Calculations with PBE+U in VASP 6.6.1 are performed on one candidate at a time to find which of 12 crystals that contain strontium has a density of states near the Fermi level of 0.05 states/eV per atom, within 0.01 states/eV per atom. The calculations were carried out on structures that had already been relaxed with PBE. Each candidate's mean atomic mass, already known, is given in the table below.

\begin{tabular}{lrr}
\hline
candidate & structure & mean atomic mass (u) \\
\hline
SrCaCr2O4 & I4/mmm & 37 \\
SrNbO3 & cubic perovskite & 46 \\
Sr2TiNbO6 & P4/mmm & 41 \\
Sr2NbSnO6 & P4/mmm & 48 \\
Sr2NbVO6 & P4/mmm & 42 \\
SrTiNbSnO6 & F-43m & 44 \\
SrCaCo2O4 & I4/mmm & 39 \\
Sr3Ni2O5 & Immm & 46 \\
SrCaFe2O4 & I4/mmm & 38 \\
SrRuO3 & cubic perovskite & 47 \\
Sr2TiRuO6 & I4/m & 42 \\
Sr2ZrNbO6 & P4/mmm & 46 \\
\hline
\end{tabular}

Earlier results indicate that, within crystals that contain strontium, the density of states near the Fermi level mostly rises with the mean atomic mass: those with a higher mean atomic mass have a higher density of states near the Fermi level. The search was directed on this basis.

Calculation of Sr2ZrNbO6 as the first candidate yields 0.23 states/eV per atom. To lower the result, a crystal with a lower mean atomic mass is selected: Sr2TiRuO6 (42 u). Its calculation yields 0.59 states/eV per atom. Against the expected trend, Sr2TiRuO6 gives a value further from the target. Evidently the mean atomic mass is not the sole factor, and further candidates are examined. To lower the result, a crystal with a lower mean atomic mass is selected: SrCaCr2O4 (37 u). Its calculation yields 0.05 states/eV per atom. This crystal is therefore the one that was sought, and the search was concluded after three runs.